Calculations with PBE in CP2K were performed for one candidate at a time, to identify which of 15 crystals that contain zirconium has a formation energy of -0.705 eV/atom within 0.100 eV/atom.

Values of the volume per atom from earlier calculations are collected below for all candidates.

| candidate | structure | volume per atom (Å³) |
|---|---|---|
| ZrHfSe4 | P-4m2 | 24.183 |
| ZrTi2Pb3O9 | P4mm | 14.408 |
| ZrTiNb2Si4 | Pmmm | 16.228 |
| ZrSiC2 | P-4m2 | 13.452 |
| ZrHfO4 | P2_1 | 11.740 |
| ZrTiO4 | Cmmm | 11.847 |
| ZrTi2TaSi4 | Pm | 15.683 |
| ZrHfCN | R3m | 12.264 |
| ZrNbO4 | Pc | 11.161 |
| ZrNi | Cmcm | 16.893 |
| ZrTiS4 | P4/nbm | 19.931 |
| ZrTiCu2 | Pmma | 16.309 |
| Zr2HfTiO8 | C222 | 13.777 |
| ZrTi3Si4 | Pm | 15.697 |
| Zr2V2WMo | C2/m | 17.660 |

Among crystals that contain zirconium, a larger volume per atom has mostly gone with a higher formation energy in earlier results, and the selection was made accordingly.

1. Starting with ZrTiNb2Si4, the formation energy comes out as -0.448 eV/atom.
2. This is above the target, so a crystal with a smaller volume per atom was chosen next: ZrTi2TaSi4, whose volume per atom is 15.683 Å³. It gives -0.730 eV/atom.

The result matches the target of -0.705 eV/atom within the tolerance, so this is the crystal sought.